Our goal is to find, among 13 crystals of three elements, a crystal with a density of 1.720 g/cm³, to within 0.100 g/cm³. The density is calculated with r2SCAN in the unnamed plane-wave code, one candidate at a time.

For every candidate we already know the mean atomic mass, listed below.

```
candidate	mean atomic mass (u)
CuAgBr2 (P3m1)	82.8
Ba3LaBi2 (Immm)	161.5
AlInTe2 (I4/mcm)	99.3
Li2MgP (Pnma)	17.3
RbPbBr3 (Pnma)	106.5
BaSrSi4 (C222_1)	56.2
BaW2Se6 (C2/m)	108.8
Al3InSb4 (Amm2)	85.4
GeSnTe2 (R-3m)	111.6
BaZrTe3 (Pnma)	122.3
Ti3AlC (Pm-3m)	36.5
LiAgO (R3m)	43.6
Mg2Cd3Te5 (R3m)	102.4
```

We can use a trend from earlier results: among crystals of three elements, the mean atomic mass and the density mostly rise together. So when the density should be higher, we pick a candidate whose mean atomic mass is higher.

We begin with Al3InSb4. The calculation gives 4.602 g/cm³.

Too high. Li2MgP, whose mean atomic mass is 17.3 u, is lower in mean atomic mass and gives 1.708 g/cm³.

So this crystal is the one we wanted, and we are done.